Pressure as a control on the mean nearest-neighbour distance of SrCdF4 (R-3m)

Using PBE in SIESTA 5.4.2, we searched for the pressure giving a mean nearest-neighbour distance of 2.3718 Å for SrCdF4 (R-3m), to within 0.0040 Å. The search was limited to the settings for which runs were possible, namely 0, 4, 8 and 12 GPa.

A first run at 0 GPa gave 2.4060 Å. So far the value had been too high. As pressure usually brings the atoms closer together, the search continued at 8 GPa, where the result was 2.3438 Å. From a straight line through the last two points, the target lay at about 4.4 GPa. The run at 4 GPa, the nearest setting, gave 2.3712 Å. This was within the tolerance, and the search ended after three runs.